Finding the strain along [110] under uniaxial stress that gives K2S (antifluorite) the volume per atom we want

For K2S (antifluorite), we look for the strain along [110] under uniaxial stress that brings the volume per atom to 35.2 Å³, within 0.1 Å³. Each run uses MACE-MPA-0 in MACE. We can only run calculations at -1.5, -0.75, 0, +0.75 and +1.5 %, so those are the settings we have to work with.

Running first at 0 %, we get 34.9 Å³. Right now we are too low. Here the physics helps: stretching a crystal usually gives it more volume. That points us to +0.75 %, which gives 35.0 Å³.

A straight line through our last two results says about +2.25 %. We pick +1.5 %, the setting nearest to it, and get 35.2 Å³. We now hit 35.2 Å³ within the tolerance, which finishes the search after three runs.